## Finding the biaxial strain in the (001) plane that gives ScTaPb2O6 (Amm2) a target volume per atom

We want to find the biaxial strain in the (001) plane at which ScTaPb2O6 (Amm2) has a volume per atom of 13.87 Å³, give or take 0.03 Å³. The runs use PET-OMat-S in UPET. You can choose from -2, -1, 0, +1 and +2 %. Other settings cannot be run.

Our first setting is +1 %, which gives 14.40 Å³. Running 0 % next gives 14.22 Å³. This setting was chosen because the value was too high and stretching a crystal usually gives it more volume. A linear estimate from the last two runs suggests -1.9 %. The nearest setting on offer is -2 %, and it gives 13.88 Å³. This meets the target within the tolerance. The search took three runs in total.

Every run so far appears in the table below, in the order in which it was made.

| strain (%) | volume per atom (Å³) |
|---|---|
| 1 | 14.40 |
| 0 | 14.22 |
| -2 | 13.88 |